The aim is to identify which of 9 crystals that contain aluminium has a band gap of 2.128 eV, within 0.200 eV. The band gap is calculated for one candidate at a time, using LDA in ABINIT 10.8.3. The formation energy of each candidate is known from earlier calculations and is listed below.

```
candidate           formation energy (eV/atom)
ScAl2N3 (I-4m2)                          -1.74
TaAlSiGeO8 (I-4m2)                       -2.87
TiAlPd2 (Heusler)                        -0.79
Al2O3 (Cmcm)                             -3.21
LiAlH2CO5 (Imma)                         -2.16
ZrAlPd2 (Heusler)                        -0.83
BeAl (WC type)                            0.36
Ti3Al (P6_3/mmc)                         -0.30
Sc2AlGa2InN6 (C2)                        -1.11
```

Among crystals that contain aluminium, a higher formation energy has mostly been found together with a smaller band gap in earlier results, and the search is directed accordingly.

1. Starting with ZrAlPd2, the result obtained is 0.000 eV.
2. This is too low, so a crystal with a lower formation energy is chosen next: ScAl2N3, with a formation energy of -1.74 eV/atom. It gives 2.356 eV.
3. Being above the target, this result points to a crystal with a higher formation energy. Sc2AlGa2InN6, whose formation energy is -1.11 eV/atom, gives 2.176 eV.

This crystal meets the criterion, and no further candidates need to be examined.